We are given 12 crystals of space group P3m1 that contain carbon. We look for one whose density of states near the Fermi level equals 0.51 states/eV per atom to within 0.02 states/eV per atom. Each candidate is calculated separately with optB88-vdW in VASP. Before these calculations, all structures had been relaxed with r2SCAN. Each candidate's mean atomic mass is given below. These values are known before the search begins.

| candidate | mean atomic mass (u) |
|---|---|
| HfV2SiC4 | 45 |
| NbSiC2 | 36 |
| Zr2Si3Sn2C3 | 54 |
| HfNb2CN2 | 67 |
| TaSi3C4 | 39 |
| MoSi3C4 | 29 |
| NbSi3C4 | 28 |
| Zr2VCN2 | 46 |
| Si4GeSnC4 | 35 |
| Hf3Nb3C4 | 86 |
| Hf2VCN2 | 75 |
| Ti2VCN2 | 31 |

Earlier results for crystals of space group P3m1 that contain carbon show a trend. Those with a higher mean atomic mass mostly have a higher density of states near the Fermi level. We use this to guide the choice.

We start with NbSiC2. The calculation gives 0.25 states/eV per atom. The last result lies below the target. We pick HfNb2CN2, since its mean atomic mass of 67 u is higher. Its result is 0.42 states/eV per atom. A linear estimate from the last two results suggests a mean atomic mass of about 83 u. Among those left, Hf3Nb3C4 is nearest, at 86 u. Its result is 0.51 states/eV per atom. This lies within the tolerance. The search therefore stops at this crystal.